# Finding a crystal with a given band gap among crystals that contain selenium

The task was to identify, among 16 crystals that contain selenium, a crystal with a band gap of 1.411 eV ± 0.060 eV. I calculated candidates one by one using r2SCAN+D3(BJ) in VASP 6.6.1. Structural relaxation was done separately, with PBE+D3(BJ), before these runs.

The table below lists the mean atomic mass of each candidate, which was already known.

```json
[
  {"candidate": "Al2Ga5InSe8", "structure": "P3m1", "mean atomic mass (u)": 71.8},
  {"candidate": "Sb4Te5Se", "structure": "R-3m", "mean atomic mass (u)": 120.4},
  {"candidate": "BiSe", "structure": "zinc blende", "mean atomic mass (u)": 144.0},
  {"candidate": "Sn4Se5S3", "structure": "Pm", "mean atomic mass (u)": 80.5},
  {"candidate": "Sb4Se3S3", "structure": "Pmn2_1", "mean atomic mass (u)": 82.0},
  {"candidate": "AlAsSe2S2", "structure": "P-4", "mean atomic mass (u)": 54.0},
  {"candidate": "Ga2SeS", "structure": "R3m", "mean atomic mass (u)": 62.6},
  {"candidate": "Ga3InTe2Se2", "structure": "P3m1", "mean atomic mass (u)": 92.1},
  {"candidate": "Bi4Sb4TeSe11", "structure": "Pm", "mean atomic mass (u)": 116.0},
  {"candidate": "Sn2Se3S", "structure": "Pm", "mean atomic mass (u)": 84.4},
  {"candidate": "In2SbAsTe5Se", "structure": "Pm", "mean atomic mass (u)": 114.3},
  {"candidate": "GeSnSeS3", "structure": "P3m1", "mean atomic mass (u)": 61.1},
  {"candidate": "In8TeSe6S", "structure": "R3m", "mean atomic mass (u)": 97.0},
  {"candidate": "Bi2TeSe2", "structure": "R-3m", "mean atomic mass (u)": 140.7},
  {"candidate": "In4TeSeS2", "structure": "P3m1", "mean atomic mass (u)": 91.2},
  {"candidate": "Li2Ag4Se3", "structure": "P-3m1", "mean atomic mass (u)": 75.8}
]
```

Earlier results for crystals that contain selenium link the two properties: a higher mean atomic mass mostly means a smaller band gap. I pick the candidate accordingly.

My first calculation was for In2SbAsTe5Se. It gave 0.000 eV. The result is below the target. Next came AlAsSe2S2, with a lower mean atomic mass of 54.0 u, which gave 1.396 eV. That matches the target of 1.411 eV within the tolerance, so this is the crystal I was after.